The biaxial strain in the (100) plane is varied for ZrTiSe4 (P2/m). The aim is a strain normal to the plane of 0.55 %, with a tolerance of 0.05 %. CP2K 2026.2 computes each run with LDA. Only the following settings can be computed: -1, -0.5, +0.5 and +1 %.

At -0.5 %, the first run yields 0.28 %. The value so far is too low. We know that a crystal that is stretched in a plane usually gets thinner across it. The next setting is therefore -1 %. It gives 0.53 %. The target of 0.55 % is met within the tolerance. The search stops here.